Among 10 crystals of space group Amm2, one with an effective electron mass of 0.70 mₑ within 0.03 mₑ is the goal. We compute the effective electron mass candidate by candidate with PBE in VASP.

For each candidate, earlier calculations already provide the band gap. The following table summarises these values.

| candidate | band gap (eV) |
|---|---|
| ZrHf2SiO8 | 3.6 |
| MgCd3Se4 | 0.9 |
| MgCd3Te4 | 0.9 |
| NbInPb2O6 | 2.7 |
| Sr2ZrSnO6 | 2.4 |
| Mg4TeS3 | 1.6 |
| MgCd3S4 | 1.5 |
| Al4Sb3P | 0.3 |
| CaTiO3 | 2.3 |
| ZrSiGe2O6 | 2.7 |

The choice follows a trend from earlier results for crystals of space group Amm2: those with a larger band gap mostly have a larger effective electron mass.

The first candidate is ZrHf2SiO8, and its effective electron mass is 1.09 mₑ. To bring the result down, the next candidate is CaTiO3, whose band gap of 2.3 eV is smaller. It gives 0.80 mₑ. From the last two results, a linear estimate places the target at a band gap of about 1.9 eV. We choose Mg4TeS3, whose band gap of 1.6 eV is nearest, and obtain 0.26 mₑ. After three runs, the search ends without a match. The results so far and the guiding rule place the wanted crystal at a band gap between 1.6 eV and 2.3 eV, yet none of the untried candidates falls in that range. The closest result belongs to CaTiO3, at 0.80 mₑ.